Among 12 crystals that contain cobalt, we want one with a density of 4.300 g/cm³, give or take 0.200 g/cm³. The calculations use optB88-vdW in VASP 6.6.1 and treat one candidate per run.

To guide the choice, here is the mean atomic mass of every candidate, known before the search.

| candidate | mean atomic mass (u) |
|---|---|
| Al2Co (antifluorite) | 37.63 |
| CoNiO2 (R-3m) | 37.41 |
| Mn3AlCo4 (Im-3m) | 53.44 |
| Co3Pb2S2 (R-3m) | 93.62 |
| MnInFeCo (F-43m) | 71.13 |
| HfTa2NbAl2Co6 (P3m1) | 86.74 |
| Co2NiSi6 (Immm) | 38.34 |
| FeCo (Amm2) | 57.39 |
| Al2CoPt (Heusler) | 76.99 |
| CoSn (P6/mmm) | 88.82 |
| FeCo4Ni (P3m1) | 58.38 |
| Al3Co (Cu3Au type) | 34.97 |

Among crystals that contain cobalt, a higher mean atomic mass has mostly gone with a higher density in earlier results, and the search uses this to choose the next candidate. Our first calculation, for FeCo, gives a density of 8.442 g/cm³. The target lies below this result, so the search continues with Al3Co, which has a lower mean atomic mass of 34.97 u. It yields 4.269 g/cm³. Since this matches 4.300 g/cm³ within the tolerance, the search ends with this crystal.